Tuning the density of GeSiC2 (P-6m2) by biaxial strain in the (0001) plane

This search looks for the biaxial strain in the (0001) plane that gives GeSiC2 (P-6m2) a density of 3.469 g/cm³, within 0.008 g/cm³. All runs use PBE+D3(BJ) in VASP. The choice is limited to -0.75, 0, +0.75 and +1.5 %. Runs at other settings are not possible.

The first run is at 0 %. It gives 3.579 g/cm³. The value so far is too high. It is known that stretching a crystal usually lowers its density. So the next setting is +0.75 %. It gives 3.525 g/cm³.

Drawing a straight line through the two latest runs points to about +1.53 %. So the next run is at +1.5 %, which gives 3.470 g/cm³. The target was 3.469 g/cm³. This result is within the tolerance. No further runs are needed.